# A wanted elastic constant C12 sought among crystals that contain indium

Among 12 crystals that contain indium, one with an elastic constant C12 of 61.69 GPa, within 3.00 GPa, is sought. The elastic constant C12 is calculated for one candidate after another with SevenNet-l3i5 in SevenNet. For each candidate, the formation energy from earlier calculations is shown in the table.

| candidate | structure | formation energy (eV/atom) |
|---|---|---|
| In2GeSnO6 | R3 | -1.42 |
| GaInSb2 | R-3m | 0.01 |
| Mg2GaInO5 | P6_3/mmc | -2.16 |
| In2AuSb3 | P-3m1 | -0.05 |
| GaInSe2 | P4/mmm | -0.38 |
| AlInAs2 | P-4m2 | -0.36 |
| GaIn3O6 | R-3 | -1.60 |
| Sc6In2O | Fm-3m | -1.00 |
| In3CuAu2 | P-3m1 | -0.17 |
| InB3N4 | P3m1 | -0.30 |
| In5BiSb4 | R3m | -0.08 |
| Zr6In2Ni | P-62m | -0.29 |

It is known from earlier results for crystals that contain indium that the elastic constant C12 is mostly lower when the formation energy is higher. The search is directed accordingly.

As the first candidate, InB3N4 is calculated, and its elastic constant C12 comes out as 107.61 GPa. As the value is too high, GaInSb2 is calculated next, its formation energy being higher at 0.01 eV/atom. The result is 34.69 GPa. With a straight line through the last two results, the target is placed at a formation energy of about -0.10 eV/atom. Of the candidates left, In5BiSb4 is nearest, at -0.08 eV/atom, and the result is 30.86 GPa. For In5BiSb4, the value departs from the target against expectation. Evidently more than the formation energy matters, and further candidates are calculated. As the value is too low, Zr6In2Ni is calculated next, its formation energy being lower at -0.29 eV/atom. The result is 83.89 GPa. Linear estimation from the last two results gives a formation energy of about -0.20 eV/atom. The nearest remaining candidate, In3CuAu2 (-0.17 eV/atom), is calculated and gives 62.86 GPa. This crystal is therefore the one sought, and the search is ended.